**BiSbTeSe2 (single layer): finding the biaxial strain in its plane that gives the wanted mean nearest-neighbour distance**

The question here is which biaxial strain in its plane brings the mean nearest-neighbour distance of BiSbTeSe2 (single layer) to 2.9454 Å, within 0.0010 Å. I ran MACE-MPA-0 in MACE 0.3.16 to find it. The available runs cover 0, +1, +2 and +3 % and nothing in between.

My first calculation is at 0 %. It gives 2.9305 Å. With the value too low, I used what is known from physics: stretching a crystal usually moves its atoms apart. That pointed me to +1 %, and the run gave 2.9382 Å. A linear estimate gives about +1.9 %. The nearest available setting is +2 %, and there the value is 2.9459 Å. That is close enough, so no further runs were needed.